The aim is to find the pressure at which the band gap of MgO (rock salt) reaches 4.739 eV, within 0.030 eV. Calculations with PBE in Quantum ESPRESSO 7.5 are used to answer this. Runs can be performed at 0, 1.5, 3 and 6 GPa, and at no settings in between.

The first run, at 0 GPa, gives 4.473 eV. The opening run sat at one end of the available settings, and the value it produced was too low. The remaining candidates all lie on one side, so 3 GPa comes next. Its result is 4.655 eV. The direction was correct, but the step fell short. Continuing to 6 GPa gives 4.829 eV. Both neighbouring settings, 3 GPa and 6 GPa, miss the tolerance, although the target of 4.739 eV lies between their results. The search therefore reports 3 GPa as the closest, with 4.655 eV. Interpolating linearly between the two results gives an estimate of about 4.4 GPa.